At which biaxial strain in the (001) plane does the strain normal to the plane of ZrSi2O6 (C222) reach 2.89 %, within 0.30 %? We answer this with LDA calculations in CP2K. The available settings are -2.4, -1.2, +1.2 and +2.4 %, and no others can be used for a run.

We start at +1.2 % and obtain -1.57 %. The value so far is too low. Since a crystal that is stretched in a plane usually gets thinner across it, the next run uses -1.2 %, which gives 1.57 %.

Drawing a straight line through the last two points, we expect the target at about -2.2 %. At -2.4 %, the nearest setting we can use, the result is 3.08 %. This matches the target of 2.89 % within the tolerance, so the search stops after three runs.

Here are the runs from this section once more, in the order in which they were done.

```
strain (%),normal strain (%)
1.2,-1.57
-1.2,1.57
-2.4,3.08
```